The question is which of 9 crystals of space group I-42m has a mean nearest-neighbour distance of 2.6029 Å, to within 0.0300 Å. To answer it, we calculate the mean nearest-neighbour distance candidate by candidate, using MACE-MPA-0+D3(BJ) in MACE. The table below lists the mean atomic mass of each candidate, which we already know.

\begin{tabular}{lr}
\hline
candidate & mean atomic mass (u) \\
\hline
Zr3TiO8 & 37 \\
HfSn3O8 & 55 \\
SrHfAl2O6 & 42 \\
LiAlCd2Te4 & 96 \\
Rb3NbS4 & 60 \\
Li2HgSiTe4 & 94 \\
SrCaTi2O6 & 32 \\
ZrAl2PbO6 & 45 \\
VAg3O4 & 55 \\
\hline
\end{tabular}

For crystals of space group I-42m, a higher mean atomic mass mostly goes with a larger mean nearest-neighbour distance, as earlier results show. That helps us decide which candidate to try.

Our first candidate, LiAlCd2Te4, gives 2.6883 Å.

That is too high, so next we try a crystal with a lower mean atomic mass: Li2HgSiTe4, whose mean atomic mass is 94 u. It gives 2.6033 Å.

This crystal meets the target of 2.6029 Å, so no more candidates need to be checked. In total the search took two runs.